Identification of a crystal of prescribed density among crystals that contain lithium

The task is to find, among 9 crystals that contain lithium, one whose density equals 4.9 g/cm³ within 0.1 g/cm³. Each candidate is calculated in turn with UPET at the PET-OMAD-S level. The mean atomic mass of each candidate is already known and is listed below.

\begin{tabular}{lr}
\hline
candidate & mean atomic mass (u) \\
\hline
Li3GaPbTe4 (P-43m) & 89.8 \\
LiGa (Fd-3m) & 38.3 \\
KLiHgTe2 (I-4m2) & 100.4 \\
Li3NbTe4 (P-43m) & 78.0 \\
Li3SbO4 (I4/mmm) & 25.8 \\
NaLiNbSbS6 (R3) & 43.7 \\
LiInSn (half-Heusler) & 80.2 \\
Li4Al3GaC4 (P-43m) & 18.9 \\
Li2AuCl3 (P-3m1) & 52.9 \\
\hline
\end{tabular}

Earlier results for crystals that contain lithium show that a higher mean atomic mass mostly goes with a higher density. This is used to guide the choice of candidates.

The first crystal calculated is Li3SbO4, with a density of 4.7 g/cm³. Since the result is too low, a higher mean atomic mass is required. The candidate LiGa (38.3 u) gives 4.4 g/cm³. The result for LiGa moved away from the target, contrary to the rule of thumb, so the mean atomic mass is evidently not the only factor. The search is continued. Since the result is too low, a higher mean atomic mass is required. The candidate Li2AuCl3 (52.9 u) gives 5.0 g/cm³. The crystal looked for is thus identified, its result matching the target of 4.9 g/cm³.